Dependence of the mean nearest-neighbour distance of VMnAs2Br2 (Pm) on the pressure

For VMnAs2Br2 (Pm), the pressure is varied until the calculated mean nearest-neighbour distance equals 2.433 Å within 0.001 Å. All runs use PBEsol in VASP 6.6.1. Calculations are available only at the settings 0, 0.5, 1 and 1.5 GPa.

The initial run is made at 0 GPa and gives 2.438 Å. It is established that pressure usually brings the atoms closer together. Since the value so far is too high, the search moved to 0.5 GPa, where the calculation gave 2.432 Å. The result falls within the tolerance, which ends the search after two runs.